Task: find the biaxial strain in the (001) plane at which Al2GaAs2P (I-4m2) has a density of 3.745 g/cm³ (tolerance 0.006 g/cm³). Method: PET-OMAD-S, in UPET 0.3.1. Only the settings 0, +1, +2 and +3 % are available for calculation.

First run, at +2 %: 3.765 g/cm³.

It is known that stretching a crystal usually lowers its density. With the value too high, the search moves to +3 %, which gives 3.733 g/cm³.

Between +2 % and +3 % there is no further setting, and the target of 3.745 g/cm³ lies between their results. Neither result is within the tolerance. The best available is +3 %, which gives 3.733 g/cm³. Interpolating linearly gives an estimate of about +2.6 % for the target.